Which of 10 arsenic-doped crystals has a change in volume per atom of -1.29 %, within 0.10 %? The change in volume per atom is calculated with PBE in the unnamed plane-wave code, one candidate at a time.

The table below lists the distance to the site's neighbours of every candidate, taken from earlier calculations.

| candidate | crystal structure | defect | mean distance to neighbours (Å) |
|---|---|---|---|
| Si14GeC | P-42m | As-doped, cell of 32 atoms | 2.2275 |
| Si3Ge10Sn3 | Imm2 | As-doped, cell of 32 atoms | 2.5680 |
| CrCo2Si | Heusler | As-doped, cell of 32 atoms | 2.4641 |
| MnS | R-3m | As-doped, cell of 28 atoms | 2.5723 |
| Ni4Si3Ge | Pm | As-doped, cell of 32 atoms | 2.5216 |
| Si6GeC5 | Cm | As-doped, cell of 36 atoms | 1.9804 |
| LaIrGe3 | I4mm | As-doped, cell of 25 atoms | 2.4186 |
| CdTe | wurtzite | As-doped, cell of 36 atoms | 2.6252 |
| La4BiSb | I4mm | As-doped, cell of 30 atoms | 3.2974 |
| Mg4Te3S | P3m1 | As-doped, cell of 32 atoms | 2.6102 |

The search draws on a trend seen earlier for arsenic-doped crystals: a larger distance to the site's neighbours mostly comes with a smaller change in volume per atom.

We start with As-doped Si3Ge10Sn3: -0.78 %.

That is too high, so a crystal with a larger distance to the site's neighbours comes next: As-doped CdTe, with a distance to the site's neighbours of 2.6252 Å. It gives -1.34 %.

The search therefore ends: this is the crystal sought.